We determine the share of Ti replaced by Hf at which the lattice parameter a of Ti3WO8 (C222) reaches 5.6783 Å within 0.0100 Å, using MACE-MPA-0 calculations in MACE. Calculations are available only at the following settings: 0, 33.3, 66.7 and 100 %.

An initial run at 66.7 % gives 5.6027 Å. The result is below the target. A single run does not indicate the direction, so 0 % is tested next, giving 5.4825 Å.

The change was in the wrong direction. Reversing to 100 % gives 5.6844 Å. As this is within tolerance of the target value, no further runs are needed. An interpolated value of about 97.5 % corresponds to exactly 5.6783 Å.

For reference, the full set of runs is tabulated below in order of execution.

```
share replaced (%),a (Å)
66.7,5.6027
0,5.4825
100,5.6844
```